Which of 15 films with (100) faces that contain oxygen has an electron affinity of 4.534 eV, within 0.200 eV? To answer this, we calculate the electron affinity of one candidate after another with r2SCAN+rVV10 in VASP. The structures on which these results rest had been relaxed with PBE beforehand. We begin from the values of band gap found in earlier calculations, which are given for each candidate in the table.

```
candidate      crystal structure                     film  band gap (eV)
SiSnSeO3(100)                  –   9 Å, Se at the surface            0.6
Al2O3(100)                  C2/m                   17.4 Å            4.9
AlNO4(100)                   I-4                    4.6 Å            3.4
TiSiO4(100)                 Cmmm                   12.6 Å            1.8
TiO2(100)               P4_2/mnm                   11.6 Å            2.4
NbVO4(100)                  Imm2                    8.0 Å            0.3
SnO2(100)                      –    7 Å, O at the surface            1.9
HfO2(100)                      –   10 Å, O at the surface            4.7
Ti2SO3(100)                    –    9 Å, S at the surface            0.4
ZrO2(100)               P4_2/nmc                    9.1 Å            3.3
ZrGeO4(100)                I-4m2                    7.7 Å            3.2
HfSnO4(100)                 C2/m                   10.5 Å            2.1
SnSiO4(100)                    –    9 Å, O at the surface            2.4
Hf2SeO3(100)                   –  10 Å, Se at the surface            0.6
Sn3S2O4(100)                   –    7 Å, S at the surface            0.6
```

Earlier results for films with (100) faces that contain oxygen show that those with a larger band gap mostly have a smaller electron affinity. This guides the choice of the next candidate.

Starting with TiO2(100), we obtain 5.616 eV. Since the value is too high, the next candidate should have a larger band gap. We choose AlNO4(100) (3.4 eV), which gives 4.613 eV. This meets the requirement, and the search is complete after two runs.